# Search over biaxial strain in the plane normal to [111] for the volume per atom of BaS (rock salt)

Which biaxial strain in the plane normal to [111] brings the volume per atom of BaS (rock salt) to 32.22 Å³, within 0.06 Å³? PBEsol calculations in the unnamed plane-wave code are made at several settings to find out. The available settings are limited to -2.08, -1.25, 0 and +1.67 %.

The search starts at 0 %, which gives 31.73 Å³. It is known that stretching a crystal usually gives it more volume. The value so far being too low, +1.67 % was chosen next and gave 32.26 Å³. This is within the tolerance. The search ends after two runs. Interpolating between the runs places exactly 32.22 Å³ at about +1.544 %.